The strain along [010] under uniaxial stress is varied for Ni8SiGe3 (Pmm2). The aim is a mean nearest-neighbour distance of 2.345 Å, with a tolerance of 0.001 Å. VASP computes each run with PBEsol. We can run the calculation at -1.5, -0.75, 0, +0.75 and +1.5 %, and at no other setting.

The search begins at -1.5 %. This gives 2.331 Å. The value so far is too low. We know that stretching a crystal usually moves its atoms apart. The next setting is therefore -0.75 %. It gives 2.335 Å. The last step went the right way but not far enough. So the next run is at 0 %, further on. It gives 2.338 Å. The linear estimate from the last two runs is about +1.75 %. We run the nearest setting, +1.5 %. The result is 2.345 Å. That lies within the tolerance. The search took four runs.